Target: a minimum direct gap of 2.1 eV, within 0.1 eV, among 10 crystals of space group Amm2. Each candidate is calculated separately with r2SCAN in GPAW. From earlier calculations, the formation energy of each candidate is already known:

| candidate | formation energy (eV/atom) |
|---|---|
| Zr3HfSe8 | -1.275 |
| Ba2HfTiO6 | -3.501 |
| Ta3VSe10 | -0.466 |
| Cd2Pb2TeSeS2 | -0.548 |
| ScCuSn2O6 | -1.742 |
| Ag5PS4Cl2 | -0.405 |
| MgCd3O4 | -1.536 |
| Zr3HfS8 | -1.595 |
| Zr3HfO8 | -3.745 |
| Ba2ScTaO6 | -3.420 |

Among crystals of space group Amm2, a higher formation energy has mostly gone with a smaller minimum direct gap in earlier results, so the search uses that as a guide.

1. Starting with Zr3HfS8, the calculated minimum direct gap is 1.3 eV.
2. The result is below the target, so the next candidate should have a lower formation energy. ScCuSn2O6 has -1.742 eV/atom and comes out at 0.5 eV.
3. Against the rule of thumb, ScCuSn2O6 moved away from the target. Formation energy is a guide, not the whole story. Since the result was below the target, I moved to a lower formation energy and took Ba2ScTaO6 (-3.420 eV/atom). This gave 2.1 eV.

That is the one. Finished after three runs.